The in-plane stress of Ga2O3 (R-3c) is to be brought to -14.8 GPa, within 1.0 GPa, by choice of the biaxial strain in the (0001) plane. Runs at several settings are calculated with PBEsol in Quantum ESPRESSO 7.5. Runs can be performed at the following settings only: -3, -1.5, +1.5 and +3 %.

At -1.5 %, a value of -7.2 GPa is found in the first run. Because more stretching needs more tensile stress, a value that is too high indicates on which side the next setting should lie. The setting -3 % was taken and yielded -15.0 GPa. This result is accepted, as it falls within the tolerance of the target. The search required two runs.